This search concerns YAlInN3 (P4mm): which pressure gives a mean nearest-neighbour distance of 2.123 Å, within 0.001 Å? Each run is a PBEsol calculation in VASP. The settings available for the runs are 0, 3, 6 and 12 GPa, and no others.

The first run, at 0 GPa, gives 2.139 Å. So far the result is too high. We know that pressure usually brings the atoms closer together, so the next run uses 3 GPa. It gives 2.130 Å. A linear estimate based on the last two runs gives 5.3 GPa. Next is 6 GPa, the closest available setting, with a result of 2.123 Å. This is within the tolerance, so the search ends here.